The target is a mean nearest-neighbour distance of 2.6595 Å for In2Cu (CdI2 type), within 0.0010 Å. We calculate with PBEsol in the unnamed plane-wave code to locate the pressure that gives it. Runs are available at 0, 1, 2 and 4 GPa and at no other setting.

At 2 GPa, the first calculation yields 2.6735 Å. With the value too high, the study turns to the side that the physics favours, because pressure usually brings the atoms closer together. It runs 4 GPa and obtains 2.6599 Å. That meets the target of 2.6595 Å within the tolerance, and the search stops after two runs.